We searched for the thickness of a film with (11-20) faces that brought the mean nearest-neighbour distance of Cs2O (R-3m) to 2.7132 Å, within 0.0040 Å, using PBE calculations performed with Quantum ESPRESSO 7.5. The grid of settings comprised 6.4, 8.5, 10.7 and 12.8 Å only.

The search began at 10.7 Å, where the value was 2.6999 Å. The result fell short of the target. With only one point available, the direction of change was unknown, and a further run at 6.4 Å gave 2.6408 Å.

The direction was therefore reversed, and the run at 12.8 Å gave 2.7146 Å. With this result inside the tolerance, the search ended.